**Finding the biaxial strain in the (0001) plane that gives Cd2PI (R3m) the mean nearest-neighbour distance we want**

The question here is at which biaxial strain in the (0001) plane the mean nearest-neighbour distance of Cd2PI (R3m) reaches 2.598 Å, within 0.001 Å. We'll answer it with PBEsol calculations in VASP 6.6.1. We can only run it at -1.5, -0.75, 0, +0.75 and +1.5 %, so those are the settings to pick from.

Starting at 0 %, we get 2.590 Å. We know that stretching a crystal usually moves its atoms apart. With the current value too low, the sensible next step is +1.5 %, and that gives 2.603 Å. A linear estimate based on the last two runs says about +0.92 %. The nearest setting we have is +0.75 %, giving 2.596 Å. The target of 2.598 Å lies between the results for +0.75 % and +1.5 %, which are neighbouring settings, but neither one is within the tolerance. The closer of the two is +0.75 %, at 2.596 Å. A straight line between the two results would hit the target at about +0.96 %.

The table below lists every run described so far, in the order it was made.

```
strain (%),mean nearest-neighbour distance (Å)
0,2.590
1.5,2.603
0.75,2.596
```